The problem is to find the thickness of a film with (11-20) faces at which the surface energy of Si3C (P3m1) reaches 1.00 J/m², within 0.02 J/m². Calculations with PET-OMAD-S in UPET are used to answer it. The admissible settings for a run are 5.1, 6.7, 8.4 and 10.1 Å. No other values can be treated.

A first calculation at 10.1 Å gives a value of 0.70 J/m². The first run was placed at one end of the range of settings, and its result came out too low. Only settings on one side are left to try, so the search moves to 6.7 Å, which gives 0.85 J/m².

We have moved the right way but have not yet gone far enough. A run at 5.1 Å gives 1.01 J/m². This agrees with the target within the tolerance, and the search concludes.

The table that follows records each of the preceding runs, listed in the order in which they were carried out.

| thickness (Å) | surface energy (J/m²) |
|---|---|
| 10.1 | 0.70 |
| 6.7 | 0.85 |
| 5.1 | 1.01 |